Target: a formation energy of −1.711 eV/atom, within 0.090 eV/atom. Candidates: 11 crystals that contain zirconium. Each is calculated in turn with MACE-MPA-0+D3(BJ) in MACE 0.3.16. The candidates and their known mean atomic masses are as follows.

<table>
<tr><th>candidate</th><th>structure</th><th>mean atomic mass (u)</th></tr>
<tr><td>ZrTiPb2O6</td><td>R3m</td><td>64.9</td></tr>
<tr><td>Zr2TiSe3S3</td><td>P3m1</td><td>62.6</td></tr>
<tr><td>ZrHfO4</td><td>R-3m</td><td>55.6</td></tr>
<tr><td>ZrPtSi</td><td>Pnma</td><td>104.8</td></tr>
<tr><td>Zr3HfO8</td><td>Pm</td><td>48.3</td></tr>
<tr><td>ZrTi2GeO8</td><td>Cm</td><td>32.3</td></tr>
<tr><td>BaZr2TiPb2O9</td><td>P3m1</td><td>61.7</td></tr>
<tr><td>CeZrS2O2</td><td>R3m</td><td>54.6</td></tr>
<tr><td>ZrHf4S10</td><td>C2/m</td><td>75.1</td></tr>
<tr><td>ZrSiGe2O8</td><td>Cmmm</td><td>32.7</td></tr>
<tr><td>BaSrZrSnO6</td><td>Pmmm</td><td>53.1</td></tr>
</table>

Guide for the search: earlier results for crystals that contain zirconium. In these, the formation energy is mostly higher where the mean atomic mass is higher.

The first candidate is ZrTiPb2O6. Its formation energy comes out as −2.568 eV/atom. The value lies below the target. So the next candidate should have a higher mean atomic mass. ZrHf4S10 is chosen, at 75.1 u. Its result is −1.689 eV/atom. The condition is fulfilled by this crystal. No further candidates are examined.